A crystal with the wanted formation energy, picked from crystals of space group Cmm2

This search goes through 12 crystals of space group Cmm2 looking for a formation energy of −2.054 eV/atom (tolerance 0.080 eV/atom). Each candidate is calculated on its own, using r2SCAN in VASP 6.6.1.

Below is the mean nearest-neighbour distance per candidate, as found in earlier calculations.

```
candidate      mean nearest-neighbour distance (Å)
SiGeSn2O8                                     1.87
W3Mo5                                         2.73
Si5GePb2                                      2.47
Ta2MoO8                                       1.88
WMoSi2Ge2                                     2.62
Zn2CdSnTe2Se2                                 2.62
Zr3NbGe2C2                                    2.21
Sc3Al3Ga2N8                                   1.96
Cs4Au4I7Br5                                   2.88
Mg3ZnSe2S2                                    2.43
NbCu3Te2S2                                    2.40
Be3CdTe2S2                                    2.30
```

Among crystals of space group Cmm2, a larger mean nearest-neighbour distance mostly goes with a higher formation energy in earlier results. We use that to guide the choice.

Starting with W3Mo5: 0.006 eV/atom. Too high, so we chose Sc3Al3Ga2N8, with a smaller mean nearest-neighbour distance of 1.96 Å. It gives −1.421 eV/atom. The last result is above the target, so the search moves to a smaller mean nearest-neighbour distance. SiGeSn2O8, with 1.87 Å, gives −2.065 eV/atom. SiGeSn2O8 does it, with −2.065 eV/atom. That is three runs in total.